**The pressure at which GaB5P2N4 (Cm) reaches a chosen volume per atom**

At which pressure does the volume per atom of GaB5P2N4 (Cm) reach 12.1 Å³, within 0.1 Å³? Calculations with PBE+D3(BJ) in VASP 6.6.1 answer this. Only the settings 0, 0.5, 1 and 2 GPa are available for the runs, so the answer has to be one of these.

We start at 0 GPa. The result is 12.4 Å³. It is known that pressure lowers the volume per atom. Since the value so far is too high, this points the search toward 1 GPa, and that setting gives 11.8 Å³.

The linear estimate from the last two runs is about 0.50 GPa. The closest setting we can use is 0.5 GPa, and there the result is 12.1 Å³. This meets the target of 12.1 Å³ within the tolerance, and the search ends.

Every calculation mentioned above appears in the table below, listed in the order it was run.

| pressure (GPa) | volume per atom (Å³) |
|---|---|
| 0 | 12.4 |
| 1 | 11.8 |
| 0.5 | 12.1 |